### Identification of a crystal with a given formation energy among crystals that contain niobium

Calculations with PBEsol in GPAW are used to find, among 10 crystals that contain niobium, one with a formation energy of -1.068 eV/atom within 0.100 eV/atom. Each calculation treats a single candidate. Values of the mean nearest-neighbour distance are available for every candidate from prior calculations. They are given in the table.

```
candidate           mean nearest-neighbour distance (Å)
Ba2LaNbO6 (P4/mmm)                                2.262
Hf2TaNbSi4 (Pmmm)                                 2.645
YNbFe4 (F-43m)                                    2.591
NbP (WC type)                                     2.524
KNbO3 (P4mm)                                      2.083
TiNb3N4 (Pm-3m)                                   2.168
Hf2NbGeO8 (Amm2)                                  2.009
NbW2Mo2 (Fmmm)                                    2.715
Zr3NbN4 (P4/mmm)                                  2.228
TaNbAl10 (P312)                                   2.788
```

The selection relies on a trend found earlier for crystals that contain niobium: a larger mean nearest-neighbour distance mostly accompanies a higher formation energy.

1. The first calculation, for TaNbAl10, yields a formation energy of -0.185 eV/atom.
2. Being above the target, the result points to a crystal with a smaller mean nearest-neighbour distance. For YNbFe4, with 2.591 Å, the calculation gives -0.075 eV/atom.
3. Against the expected tendency, YNbFe4 lies further from the target than the previous candidate. The mean nearest-neighbour distance is thus not the only factor, and the search goes on. Since the value is too high, the search moves to a smaller mean nearest-neighbour distance and takes Ba2LaNbO6 (2.262 Å), which yields -2.839 eV/atom.
4. A straight line through the two latest results reaches the target at a mean nearest-neighbour distance near 2.473 Å. With 2.524 Å, NbP is the nearest remaining candidate and gives -1.103 eV/atom.

This crystal is therefore the one sought, and the search ends.